## A search among crystals of three elements for a given longitudinal speed of sound

Among 14 crystals of three elements, one with a longitudinal speed of sound of 8.6 km/s (tolerance 0.2 km/s) is sought. Candidates are calculated one after the other with PET-OMat-S in UPET 0.3.1. Known values of the mean atomic mass for the candidates are collected in this table.

| candidate | structure | mean atomic mass (u) |
|---|---|---|
| AlCu7Ag8 | P3m1 | 83 |
| TaNbO4 | I4_1md | 56 |
| Mn2HgTe3 | I-4m2 | 116 |
| MnFeCo2 | I-4m2 | 57 |
| TiTaSi | P3_212 | 86 |
| Fe2Co7Pd | P3m1 | 63 |
| InFe6Pb5 | Imm2 | 124 |
| ZrMoP2 | Imm2 | 62 |
| FeWB8 | C2/m | 33 |
| GaInP2 | P3m1 | 62 |
| Ta6AlNi | Pm-3 | 146 |
| Al7CuRu8 | I4/mmm | 66 |
| CoPdPt | Imm2 | 120 |
| Cu4Ag3Pt | Pmm2 | 97 |

The choice of candidates is guided by earlier results for crystals of three elements, in which a higher mean atomic mass mostly came with a lower longitudinal speed of sound.

Starting with ZrMoP2, we obtain a longitudinal speed of sound of 6.5 km/s. To bring the value up, we go to a lower mean atomic mass. The candidate FeWB8, at 33 u, gives 8.7 km/s. This is the crystal that was looked for, so the search ends here.